Target: volume per atom of Co2RhRu (Cmmm) equal to 12.611 Å³ (tolerance 0.020 Å³). Varied: biaxial strain in the (001) plane. Method: PET-OMat-S, UPET 0.3.1. The data set contains runs at -0.8, 0, +0.8 and +1.6 % and at no other settings.

The search starts at -0.8 %, which gives 12.178 Å³. +0.8 % is chosen next. The value so far is too low, and stretching a crystal usually gives it more volume. The run with +0.8 % gives 12.467 Å³. The last two runs, joined by a straight line, give an estimate of +1.60 %. At +1.6 %, the nearest setting available, the result is 12.616 Å³. The result matches 12.611 Å³ within the tolerance. The search ends after three runs.